# A target Young's modulus among crystals of space group Cm

Which of the 12 crystals of space group Cm has a Young's modulus of 203 GPa, within 6 GPa, is found by calculating candidates in turn with PET-OMat-S in UPET.

The table gives the volume per atom of the candidates, taken from earlier calculations.

```json
[
  {"candidate": "Al4InSb5", "volume per atom (Å³)": 31.363},
  {"candidate": "Si3Sn4Pb", "volume per atom (Å³)": 30.818},
  {"candidate": "Al6NiPt3Ru2", "volume per atom (Å³)": 13.812},
  {"candidate": "W2P3N", "volume per atom (Å³)": 14.689},
  {"candidate": "Al2In4Sb3P3", "volume per atom (Å³)": 29.000},
  {"candidate": "Co3Ni3Sn4S4", "volume per atom (Å³)": 16.151},
  {"candidate": "Si3GeSn", "volume per atom (Å³)": 23.771},
  {"candidate": "NaLi3Ge8N12", "volume per atom (Å³)": 11.737},
  {"candidate": "Zn3Ga3SbAs2S3", "volume per atom (Å³)": 23.157},
  {"candidate": "MgCdSeS", "volume per atom (Å³)": 26.462},
  {"candidate": "SiSn4Pb3", "volume per atom (Å³)": 36.961},
  {"candidate": "TaNbAl2O8", "volume per atom (Å³)": 12.151}
]
```

The choice is guided by earlier results for crystals of space group Cm: in these, a larger volume per atom mostly comes with a lower Young's modulus. The search begins with Si3GeSn, which gives 108 GPa. To raise the result, NaLi3Ge8N12 is taken next, with a smaller volume per atom of 11.737 Å³. It gives 204 GPa. The result is within the tolerance, so this is the crystal that was looked for.